# Picking from crystals of space group Cmmm by density

Goal: which of 10 crystals of space group Cmmm has a density of 13.662 g/cm³, within 0.400 g/cm³? Density calculated one candidate at a time, with LDA in GPAW. Candidates and their mean atomic mass, known in advance:

\begin{tabular}{lr}
\hline
candidate & mean atomic mass (u) \\
\hline
Cu3Ag & 74.6 \\
GePbO4 & 57.3 \\
TiTaAl6 & 48.8 \\
WMo2 & 125.2 \\
TaNbMo2 & 116.4 \\
Mg6ZnCdS8 & 36.3 \\
Mg6ZnCdSe8 & 59.7 \\
VMo & 73.4 \\
Mg6ZnCdO8 & 28.2 \\
TaV2W3 & 139.1 \\
\hline
\end{tabular}

Earlier results on crystals of space group Cmmm: mean atomic mass and density mostly rise together. A higher mean atomic mass usually means a higher density. This guides which candidate to try.

TaV2W3 first. Result: 15.695 g/cm³. The value is too high. With a lower mean atomic mass of 116.4 u, TaNbMo2 is next and gives 12.138 g/cm³. Linear estimate: mean atomic mass near 126.1 u. Nearest remaining candidate is WMo2, at 125.2 u. Got 13.762 g/cm³. The crystal we looked for is found. The search ends.